## Search over strain along [11-20] under uniaxial stress for a target transverse strain in WS2 (R3m)

This section determines the strain along [11-20] under uniaxial stress that gives WS2 (R3m) a transverse strain of -0.14 %, within 0.03 %, from MACE-MPA-0+D3(BJ) calculations in MACE. The available settings are limited to -1.6, -0.8, +0.8 and +1.6 %.

Our starting point is +1.6 %, with a result of -0.28 %. So far the result is too low. From physics, a crystal that is stretched in one direction usually shrinks across it. This points to -0.8 %, and the run gives 0.16 %.

From a straight line through the two most recent runs, the target lies at roughly +0.84 %. At +0.8 %, the closest available setting, we find -0.14 %. This lies within the tolerance of the target, and the search ends here.